Biaxial strain in the (001) plane as a control on the minimum direct gap of GaInAsP (Pmm2)

The question here concerns GaInAsP (Pmm2): for what biaxial strain in the (001) plane is its minimum direct gap equal to 0.871 eV, within 0.006 eV? I address it with HSE06, as implemented in VASP 6.6.1. I did not relax the structures with the method used for the properties but beforehand, with PBE. Calculations are available only at the following settings: -1.5, -0.75, 0, +0.75 and +1.5 %.

A first calculation at −1.5 % yields 0.945 eV. I began at one end of the range of settings, and the result there was too high. All remaining candidates lie on the opposite side, so the second run uses 0 %. It gives 0.890 eV. On a linear estimate from the last two runs, the target lies at about +0.52 %. The next run was therefore at +0.75 %, which is as close as the settings allow, and it gives 0.859 eV. The search ends without a setting that satisfies the tolerance. I find the target of 0.871 eV enclosed by the results of the neighbouring settings 0 % and +0.75 %, yet both miss it by too much. The closest result is 0.859 eV, for +0.75 %. Interpolating linearly between the two, I estimate that the target would be reached at about +0.46 %.